Target: a mean nearest-neighbour distance of 2.2894 Å for LaSO (Cmce), with a tolerance of 0.0006 Å. We vary the biaxial strain in the (001) plane and calculate each case with r2SCAN in VASP. Any run has to use one of -2.25, -1.5, -0.75 and 0 %. Settings in between are not available.

Run one, at -2.25 %: 2.2774 Å.

The current value is too low, and stretching a crystal usually moves its atoms apart. So the next run uses -1.5 %. The result is 2.2813 Å.

The linear estimate from the last two runs is about +0.06 %. The nearest setting we can use is 0 %: 2.2890 Å.

The result matches 2.2894 Å within the tolerance, which ends the search after three runs.